# Selecting among crystals of space group C2/m by shear modulus

Goal: a shear modulus of 40.3 GPa, within 4.0 GPa, among 16 crystals of space group C2/m. Candidates are calculated singly with PBEsol in VASP 6.6.1.

Previous calculations supply the volume per atom for all candidates. They are collected in the following table.

| candidate | volume per atom (Å³) |
|---|---|
| Sr6Si2SO | 28.76 |
| Mg3ZnSe4 | 19.78 |
| Sc2AlAg3O6 | 12.65 |
| ScAlCu2O4 | 11.29 |
| SrHfRu4Si4 | 16.15 |
| Ti5VC6 | 9.68 |
| K2LaAlTe4 | 33.92 |
| Na3In2CoO6 | 11.45 |
| YSc3In2N6 | 12.24 |
| BaMg2BiAs | 29.69 |
| K4AgAuP2 | 27.23 |
| LaGa2Ag3O6 | 13.81 |
| Y2Si2O7 | 12.96 |
| Na2LiY3S6 | 21.33 |
| Na5Br2Cl3 | 23.51 |
| LiAsSe2 | 20.46 |

Among crystals of space group C2/m, a larger volume per atom mostly goes with a lower shear modulus, as earlier results show. The search uses this to pick candidates. For the first candidate, BaMg2BiAs, the result is 27.8 GPa. Too low, so we move to a smaller volume per atom. For K4AgAuP2, with 27.23 Å³, the result is 12.6 GPa. For K4AgAuP2, the result lies further from the target than before. This shows that the volume per atom does not determine everything. Since the result is below the target, I picked Na5Br2Cl3, whose volume per atom is smaller, at 23.51 Å³. It came out at 14.1 GPa. The value falls short of the target. A crystal with a smaller volume per atom is next, Mg3ZnSe4 with 19.78 Å³, and it gives 42.3 GPa. This is the crystal sought. It was found after four runs.